Searching crystals of the Cu3Au type for a target maximum zone-centre phonon frequency without LO shift

Target: a maximum zone-centre phonon frequency without LO shift of 284.1 cm⁻¹, within 6.0 cm⁻¹. The candidates are 12 crystals of the Cu3Au type. Their maximum zone-centre phonon frequency without LO shift is calculated one by one with EAM in LAMMPS 22 Jul 2025.

The mean atomic mass needs no calculation here. The known values are listed below.

```
candidate  mean atomic mass (u)
FeAg3                      94.9
FeCo3                      58.2
FePt3                     160.3
TaCo3                      89.4
NiPd3                      94.5
Ag3Pd                     107.5
AuPt3                     195.6
Au3Pt                     196.5
Ta3Ag                     162.7
Cu3Pt                      96.4
Ni3Pt                      92.8
Ag3Pt                     129.7
```

Among crystals of the Cu3Au type, a higher mean atomic mass mostly goes with a lower maximum zone-centre phonon frequency without LO shift. Earlier results show this. The choice of candidate follows from it. FeCo3 is calculated first. Its maximum zone-centre phonon frequency without LO shift is 308.8 cm⁻¹. The result is above the target. So a crystal with a higher mean atomic mass comes next: TaCo3, at 89.4 u. It yields 285.3 cm⁻¹. The match is found. The search ends here, after two runs.